Crystals that contain copper: screening by longitudinal speed of sound

13 crystals that contain copper. Looking for a longitudinal speed of sound of 5.36 km/s (within 0.06 km/s). One calculation per candidate, PET-OMat-S in UPET 0.3.1.

Candidates and their mean atomic mass, known in advance:

| candidate | structure | mean atomic mass (u) |
|---|---|---|
| CoNiCu2 | Cmmm | 61 |
| AlCu | P4/mmm | 45 |
| Mg2CdCuO4 | Pm | 36 |
| AlCoCu | half-Heusler | 50 |
| Co3Cu3Pt2 | P4mm | 95 |
| ScCu | CsCl type | 54 |
| CoNi2Cu4Ir | Pm | 78 |
| Co4Ni2Cu5Pt | Pmm2 | 72 |
| CuGeAsSe | R3m | 73 |
| Cu3Bi | Pmmn | 100 |
| Al3CuRu2 | Cmmm | 58 |
| Sc2V2CuPt | P4/mmm | 75 |
| Al2Co2Cu | R3m | 47 |

Earlier results on crystals that contain copper: as the mean atomic mass rises, the longitudinal speed of sound mostly falls. A higher mean atomic mass usually means a lower longitudinal speed of sound. This guides which candidate to try.

1. Run 1 is AlCoCu. Its longitudinal speed of sound comes out at 4.61 km/s.
2. Under target, so lower mean atomic mass next. Candidate Mg2CdCuO4, mean atomic mass 36 u. Result: 5.49 km/s.
3. From the last two results, a straight line points to a mean atomic mass of about 38 u. Ran AlCu (45 u): 5.38 km/s.

The crystal we looked for is found. The search ends.